Looking through crystals that contain carbon for the right bulk modulus

Among 12 crystals that contain carbon, we are looking for a bulk modulus of 230.5 GPa, within 9.0 GPa, calculating one candidate after another with r2SCAN in GPAW. The table below collects the volume per atom of each candidate, taken from earlier calculations.

```
candidate          volume per atom (Å³)
Al4SeC2S (I-4)                    15.88
Ge3C (P-4m2)                      16.97
HfC (rock salt)                   12.55
HfTa3C4 (Pm-3m)                   11.42
Lu3TlC (Pm-3m)                    21.41
TaC (zinc blende)                 13.93
Si2Ge5C (P-42m)                   19.16
Ta3NbC4 (Pm-3m)                   11.16
ZrC (rock salt)                   13.04
CdNi3C (Pm-3m)                    11.22
Si3Ge2C (Cmc2_1)                  16.87
GeC (rock salt)                   10.26
```

Among crystals that contain carbon, a larger volume per atom has mostly gone with a lower bulk modulus in earlier results, so that is our guide here.

We began with HfC, whose bulk modulus comes out at 251.3 GPa. The result is above the target, so the next pick has a larger volume per atom. That is ZrC, with 13.04 Å³, and it gives 231.3 GPa. So this is the crystal we were looking for, and the search ends after two runs.